In this part I wanted to find out which of 11 crystals of space group R-3m has a mean nearest-neighbour distance of 1.93 Å, within 0.04 Å. I calculated the mean nearest-neighbour distance for one candidate at a time with r2SCAN in the unnamed code.

I started from the known mean atomic mass of the candidates, listed below.

```
candidate,mean atomic mass (u)
MnTe,91
Al2CuB6,20
KSbS2,56
SiGe,50
Pb2SeS,131
LuCuO2,68
LiIn2Ag2,90
Nb2AlC,56
MgAl2As2,46
MgZn3C4N8,24
Sc4AlN5,28
```

Earlier results for crystals of space group R-3m show that those with a higher mean atomic mass mostly have a larger mean nearest-neighbour distance. I used this to guide my choice.

For LiIn2Ag2, the first candidate, I got a mean nearest-neighbour distance of 2.82 Å. Since the result was above the target, I moved to a lower mean atomic mass and tried Sc4AlN5 (28 u), which gave 2.20 Å. The value was too high. I therefore picked Al2CuB6, with a lower mean atomic mass of 20 u, and got 1.94 Å. So this is the crystal I was searching for, and I stopped at this point.